# Finding the biaxial strain in the (001) plane at which NaPN2 (I-42d) has the desired volume per atom

Calculations with PET-OMAD-S, run in UPET 0.3.1, are used to find the biaxial strain in the (001) plane that gives NaPN2 (I-42d) a volume per atom of 10.94 Å³ within 0.02 Å³. The runs are restricted to the settings 0, +1.5, +3 and +4.5 %. Intermediate values cannot be computed.

At 0 %, the first calculation yields 10.83 Å³.

The value obtained is too low. Physically, stretching a crystal usually gives it more volume. The search accordingly proceeds to +3 %, with a result of 11.11 Å³.

A linear estimate through the two latest runs gives about +1.2 %. The run at the nearest setting, +1.5 %, yields 10.95 Å³.

This value meets the tolerance, and no further runs are needed.

The runs described above are tabulated here in chronological order.

| strain (%) | volume per atom (Å³) |
|---|---|
| 0 | 10.83 |
| 3 | 11.11 |
| 1.5 | 10.95 |